The aim is to find, among 11 crystals of two elements, one whose effective hole mass is 1.494 mₑ within 0.050 mₑ. Candidates are done one at a time, with r2SCAN+rVV10 in the unnamed plane-wave code.

Earlier calculations provide the band gap of every candidate. The table shows them.

```
candidate          band gap (eV)
InF (rock salt)             0.97
Te2C (rutile)               0.78
SnS2 (CdI2 type)            1.73
SiS2 (P2_1/c)               3.36
Se2C (Pa-3)                 2.61
Te2C (Pa-3)                 1.38
GeS2 (P6_222)               1.34
PbS (Cmcm)                  1.33
ScCl3 (R-3)                 4.09
PbS (rock salt)             0.59
BSb (zinc blende)           0.82
```

Earlier results on crystals of two elements give a trend. Where the band gap is larger, the effective hole mass is mostly larger. The choice of candidate follows it.

The search starts with InF. The result is 0.231 mₑ.

The result is below the target, so a crystal with a larger band gap comes next. This is SiS2, with 3.36 eV. Its result is 1.398 mₑ.

This is below the target. A candidate with a larger band gap is needed, and ScCl3 (4.09 eV) is chosen. It gives 1.528 mₑ.

This is the crystal that was sought. The search ends.